Let's search 12 crystals of space group Cm for one whose minimum optical phonon frequency comes to 33.45 cm⁻¹, within 5.00 cm⁻¹, calculating one candidate at a time with PET-MAD-S 1.6 in UPET. The table below lists the bulk modulus of each candidate, known from earlier calculations.

| candidate | bulk modulus (GPa) |
|---|---|
| AlInBSb3 | 58.5 |
| In5SbAs3P | 54.5 |
| Zn5Te4Se | 48.9 |
| CuAgSnSe3 | 52.9 |
| Ti2VMoN4 | 284.5 |
| Hf2Nb3CN4 | 240.8 |
| Ga6Bi5Sb | 43.2 |
| VW2CN2 | 303.9 |
| TaNb5N6 | 290.7 |
| TaWSi3Ge | 168.8 |
| Cd4Hg3Te6Se | 39.4 |
| In4SbP2N | 68.0 |

Earlier results for crystals of space group Cm show that those with a higher bulk modulus mostly have a higher minimum optical phonon frequency, so we use that to choose.

Starting with In5SbAs3P, we get a minimum optical phonon frequency of 43.85 cm⁻¹.

The result exceeds the target, and the search turns to a lower bulk modulus. The choice is Cd4Hg3Te6Se, at 39.4 GPa, which yields 16.65 cm⁻¹.

The result lies below the target. The next candidate therefore has a higher bulk modulus, namely CuAgSnSe3 at 52.9 GPa, and gives 32.16 cm⁻¹.

So this is the crystal we were looking for.